The question was which of 17 crystals that contain zinc had a transverse speed of sound of 2.84 km/s, within 0.04 km/s. We calculated the transverse speed of sound one candidate at a time, with PBEsol in the unnamed plane-wave code.

The mean atomic mass of every candidate was already known and was listed as follows.

```
candidate      structure  mean atomic mass (u)
ZnNiPd2           P4/mmm                    84
LiZn               Fd-3m                    36
Zn6Se5S             C2/m                    68
Zn2AlAgS3O            Cm                    47
Mg3ZnGe2O8          R-3m                    29
ZnGaCuS3              Cm                    49
ZrZn2        cubic Laves                    74
Zn2AlAgTe4         I-42m                    97
Zn2Cd2Te3Se           C2                   102
Zn2GeSnAs4           I-4                    78
Mg2Zn2HgSe5        I-4m2                    77
Zn4SeS3             P3m1                    55
MgZn4O5            I-4m2                    37
Y3Zn2Cu           P4/mmm                    77
Mg2Zn3SeS4           R3m                    45
Zn8Se3S5            P3m1                    58
Mg2ZnHgS4          I-42m                    55
```

The choice was guided by earlier results for crystals that contain zinc, where those with a higher mean atomic mass mostly had a lower transverse speed of sound.

We started with Zn4SeS3, which gave 2.69 km/s. That was too low, so the next crystal had a lower mean atomic mass. It was ZnGaCuS3, with 49 u, and it gave 2.87 km/s. That matched 2.84 km/s, which made this the crystal we had been after.